# Finding the right elastic constant C12 among crystals of space group I-42d that contain nitrogen

Looking for an elastic constant C12 of 114 GPa within 2 GPa among 8 crystals of space group I-42d that contain nitrogen, calculating one candidate at a time with PET-MAD-S 1.6 in UPET. Each candidate's formation energy is known from previous calculations and listed below.

```
candidate	formation energy (eV/atom)
Hf2GeN4	-1.263
CuBiN2	0.828
CuSbN2	0.496
Zr2SiN4	-1.579
Hf2SiN4	-1.635
NaSbN2	0.055
GeSn2N4	0.097
TiSn2N4	-0.378
```

For crystals of space group I-42d that contain nitrogen, past results show formation energy and elastic constant C12 mostly moving in opposite directions: a higher formation energy, a lower elastic constant C12. That steers the search. Hf2GeN4 goes first and gives 148 GPa. The last result is above the target, so the search moves to a higher formation energy. TiSn2N4, with -0.378 eV/atom, gives 130 GPa. A straight line through the last two results puts the target at a formation energy of about 0.409 eV/atom. Of those left, CuSbN2 (0.496 eV/atom) is closest, and it gives 114 GPa. This one fits 114 GPa within the tolerance, so the search ends here after three runs.